This record addresses the following question: which of 10 antimony-doped crystals that contain germanium has a substitution energy of 1.96 eV, within 0.20 eV? The substitution energy is calculated for one candidate at a time with PET-OMat-S in UPET 0.3.1. For reference, the distances to the site's neighbours of the candidates, taken from earlier calculations, are as follows.

| candidate | crystal structure | defect | mean distance to neighbours (Å) |
|---|---|---|---|
| Zr2SiGeO8 | P-4m2 | Sb-doped, cell of 24 atoms | 1.983 |
| Ti4Si3Ge | Fmmm | Sb-doped, cell of 32 atoms | 2.887 |
| Si5Ge | C2/m | Sb-doped, cell of 24 atoms | 2.591 |
| Si2Ge3SnN8 | Pm | Sb-doped, cell of 28 atoms | 2.000 |
| SiGeSn2 | R3m | Sb-doped, cell of 28 atoms | 2.771 |
| In2Ge2O7 | C2/m | Sb-doped, cell of 33 atoms | 1.929 |
| Ge2Sn | P-3m1 | Sb-doped, cell of 24 atoms | 2.793 |
| WSiGe | Cmmm | Sb-doped, cell of 36 atoms | 2.787 |
| Si3GeSn2N8 | Pm | Sb-doped, cell of 28 atoms | 2.010 |
| GeSn2C | P-4m2 | Sb-doped, cell of 32 atoms | 2.789 |

The choice of candidate is guided by earlier results for antimony-doped crystals that contain germanium: where the distance to the site's neighbours is larger, the substitution energy is mostly lower. The first candidate is Sb-doped Si5Ge, with a substitution energy of 0.92 eV. Too low, so the search moves to a smaller distance to the site's neighbours. Sb-doped Si3GeSn2N8, with 2.010 Å, gives 1.41 eV. This result is too low. A crystal with a smaller distance to the site's neighbours is therefore next. This is Sb-doped In2Ge2O7, with a distance to the site's neighbours of 1.929 Å. It gives 1.83 eV. This crystal is the one that was sought, and the search ends here.